# Determination of the pressure that yields a prescribed mean nearest-neighbour distance in Te (Pm-3m)

A sequence of runs with PBEsol in VASP 6.6.1 is carried out to identify the pressure at which the mean nearest-neighbour distance of Te (Pm-3m) equals 3.1500 Å within 0.0030 Å. The settings considered here are restricted to 0, 1.5, 3 and 4.5 GPa.

The search is begun at 3 GPa, where 3.1037 Å is found. It is known that pressure usually brings the atoms closer together. With the current value too low, the calculation was therefore repeated at 1.5 GPa, which yielded 3.1261 Å.

A linear estimate from the last two runs places the target near -0.1 GPa. The closest setting available is 0 GPa, and it yields 3.1513 Å. The target is thus reached within the tolerance, and the search was completed after three runs.